Which of these 12 crystals that contain nitrogen has a band gap of 0.44 eV, to within 0.06 eV? To find out, we calculate the band gap for one candidate at a time, using rev-vdW-DF2 in VASP 6.6.1. The atomic positions and cell shapes come from an earlier relaxation with PBE.

We already know the mean atomic mass of every candidate. It is shown in the table below.

```
candidate          mean atomic mass (u)
Zr2Pb2I3N3 (Pmm2)                 102.0
Y2Sc3InN6 (Cm)                     42.6
Al3B3PN5 (P3m1)                    17.9
Y2Sc3AlN6 (Cm)                     35.3
Hf4Al2CN (P-3m1)                   99.2
Zr4Al2CN (P-3m1)                   55.6
NbN (NiAs type)                    53.5
Y2Sc3GaN6 (Cm)                     38.9
YScAlN3 (Imm2)                     33.8
YSc2Al2InN6 (C2)                   36.0
MgZnSi2N4 (P2/m)                   25.2
NbMoN2 (Pnnm)                      54.2
```

Among crystals that contain nitrogen, a higher mean atomic mass mostly goes together with a smaller band gap, as earlier results show. This gives us a useful hint for choosing the next candidate. Our first choice is MgZnSi2N4, and the calculation gives 2.23 eV. To bring the value down, a crystal with a higher mean atomic mass is needed. Hf4Al2CN, with a mean atomic mass of 99.2 u, gives 0.00 eV. Too low, so next comes Zr4Al2CN with a lower mean atomic mass of 55.6 u, giving 0.00 eV. Too low. So the next pick has a lower mean atomic mass. Y2Sc3GaN6, with 38.9 u, gives 0.45 eV. This falls within the tolerance, so the search is complete after four runs, and this crystal is our answer.